I looked for the shear strain between [001] and [100] at which the mean nearest-neighbour distance of BN (Fmm2) reaches 1.431 Å, within 0.001 Å, by calculating it with LDA in VASP. Only 0, +2.25, +4.5 and +6.75 % can be used as settings.

At 0 %, the first calculation yields 1.438 Å.

First run: an extreme setting, and the value is too high. There is nothing further out in that direction, so the search moves the other way. +2.25 % gives 1.431 Å. This falls within the tolerance, which ends the search after two runs.